PET-OMat-S calculations in UPET 0.3.1 locate the biaxial strain in the (010) plane that gives CaMgH4 (P2_1/m) a mean nearest-neighbour distance of 2.0158 Å, within 0.0010 Å. The available runs cover -2.25, -1.5, -0.75 and 0 % and no settings in between.

The first run, at 0 %, gives 2.0221 Å. The current result is too high, and stretching a crystal usually moves its atoms apart. The search therefore tries -0.75 % next and obtains 2.0154 Å. That meets the target of 2.0158 Å within the tolerance, and the search stops. Interpolating between the runs, exactly 2.0158 Å would occur at about -0.705 %.